The aim is to find the strain along [110] under uniaxial stress at which SiC (zinc blende) has a uniaxial stress of 3.8 GPa, within 0.9 GPa. The uniaxial stress is calculated with PET-OMat-S in UPET. The available settings are limited to -2, -1, +1 and +2 %.

At -1 %, the first run yields -4.8 GPa.

The value so far is too low. Since more stretching needs more tensile stress, the next setting is +1 %, which gives 4.2 GPa. This run is within the tolerance, and the search concludes after two runs.